An effective electron mass of 0.129 mₑ, within 0.020 mₑ, is the target. The 13 candidates are crystals that contain tin, and each is calculated individually with PBE in SIESTA.

Earlier calculations give the band gap of every candidate. These values are collected in the table below.

```
candidate            band gap (eV)
Si4GeSnN8 (Pm)                2.73
BaSnS2 (R-3m)                 1.40
CsSnI3 (P4/mbm)               0.65
Ge5SnN8 (Pm)                  1.06
HfSi2SnO8 (P-4)               3.63
BaCu2SnSe4 (Ama2)             0.49
CaTi2SnO6 (Fm-3m)             1.48
SrZrSnPbO6 (P4/mmm)           1.31
La2HgSnO6 (R-3)               1.63
HfSi2SnO8 (P2)                2.86
Ca4SnPbO8 (P2/m)              1.73
K2Sn2O3 (R-3m)                1.29
HfSnO4 (P2/c)                 2.72
```

Earlier results for crystals that contain tin point to a relation between band gap and effective electron mass. A larger band gap mostly comes with a larger effective electron mass. The search is guided by this relation.

The search starts with SrZrSnPbO6, which gives 0.374 mₑ. The result is above the target. The next candidate, BaCu2SnSe4, has a smaller band gap of 0.49 eV and gives 0.134 mₑ. This value is within the tolerance. The search thus ends after two runs with this crystal.